To find which of 10 crystals that contain silicon has a band gap within 0.10 eV of 3.29 eV, I calculated the candidates in turn with r2SCAN+D3(BJ), using VASP. All structures had been relaxed with r2SCAN first, and I used them as they were.

The table below gives the mean atomic mass of each candidate, known before the search.

| candidate | structure | mean atomic mass (u) |
|---|---|---|
| SiC7 | P3m1 | 14.02 |
| Si3SnO8 | P2/m | 27.58 |
| SnSiO4 | P2 | 35.13 |
| CaSiGe | R3m | 46.93 |
| Si3GeSnC3 | Cm | 38.95 |
| SiGeSn2O8 | Pmmm | 38.84 |
| SiC | P3m1 | 20.05 |
| SiSn2C | P-4m2 | 69.38 |
| SiSn7 | P3m1 | 107.38 |
| NaAlSi | P4/nmm | 26.02 |

The choice was guided by earlier results on crystals that contain silicon: those with a higher mean atomic mass mostly have a smaller band gap.

I started with Si3SnO8, whose band gap came out at 3.88 eV.

That was too high. I tried SiGeSn2O8 next, with a mean atomic mass of 38.84 u, which is higher, and found 1.81 eV.

Following a straight line through the last two results, the target lies at a mean atomic mass of about 30.79 u. The nearest crystal left is SnSiO4 (35.13 u), and its result was 3.33 eV.

So this is the crystal I was looking for, and I stopped after three runs.